We want the biaxial strain in the (0001) plane at which WMoSe4 (P-6m2) has an effective hole mass of 0.79 mₑ, give or take 0.01 mₑ, and find it with PBE+D3(BJ) in VASP 6.6.1. Only the settings -1.6, -0.8, 0, +0.8 and +1.6 % are available for runs.

At 0 %, the first value obtained is 0.88 mₑ. The value is too high, but one run alone does not tell us which way to move. A second run at -0.8 % gives 0.94 mₑ. The direction was wrong. A run on the other side, at +0.8 %, gives 0.83 mₑ. From a straight line through the last two runs, the target should lie near +1.38 %. A run at +1.6 %, the nearest setting on offer, gives 0.79 mₑ. This meets the target of 0.79 mₑ within the tolerance, so no further runs are needed.